## The share of Ge replaced by Si at which Zr3Ge3N8 (C2) attains a prescribed lattice parameter c

We search for the share of Ge replaced by Si that gives Zr3Ge3N8 (C2) a lattice parameter c of 6.829 Å within 0.001 Å. The lattice parameter c is calculated with PBE in GPAW. Only the settings 0, 33.3, 66.7 and 100 % are available for calculation.

Run 1 is at 66.7 % and gives 6.721 Å. Too low a value results. A second run at 0 % is made to find the direction and gives 6.831 Å.

The target lies between the results at 0 % and 66.7 %. The next run is at 33.3 %, between the two, and gives 6.829 Å. This is within the tolerance. The search is complete.